TiTaAl6 (C2/m): adjusting biaxial strain in the (001) plane to reach a required in-plane stress

We seek the biaxial strain in the (001) plane for which the calculated in-plane stress of TiTaAl6 (C2/m) equals −5.28 GPa within 0.50 GPa. All runs use PET-OMat-S in UPET. Runs can be carried out at -2, -1, +1 and +2 %, and at no other setting.

A first calculation at −1 % gives −2.40 GPa.

So far the value is too high. It is known that more stretching needs more tensile stress. The search therefore moves to −2 %, with the result −5.16 GPa.

The target is reached within the tolerance after two runs, and the search ends here.